**Strain along [100] under uniaxial stress required for a target transverse strain in Al2GaIn3Sb6 (Cm)**

A target transverse strain of -0.53 %, with a tolerance of 0.06 %, is set for Al2GaIn3Sb6 (Cm). The required strain along [100] under uniaxial stress is located by calculations with PBEsol in VASP. Runs are restricted to -2.4, -1.2, +1.2 and +2.4 %.

A first run is made at -1.2 % and gives 0.30 %. Because a crystal that is stretched in one direction usually shrinks across it, and the value so far is too high, the search was moved to +2.4 %. A value of -0.53 % was found. The result is close enough to -0.53 %, so the search is ended. In total, two runs were made.